The band gap of AlAsO4 (P3_121) is to be brought to 3.8 eV, with a tolerance of 0.1 eV, by varying the share of As replaced by P. All values are obtained from PBEsol calculations in VASP 6.6.1. It is assumed that runs are possible at 0, 33.3, 66.7 and 100 % and at no other settings.

First, the calculation is carried out at 66.7 %. The result is 4.4 eV. As the result lies too high and one run gives no direction, a second calculation is carried out at 100 %. It yields 5.6 eV.

The result moved away from the target. A run is therefore made on the other side, at 33.3 %, and 4.1 eV is obtained. A further step in the same direction is needed. At 0 %, the calculation gives 3.8 eV. The result agrees with the target within the tolerance, so the search is stopped after four runs.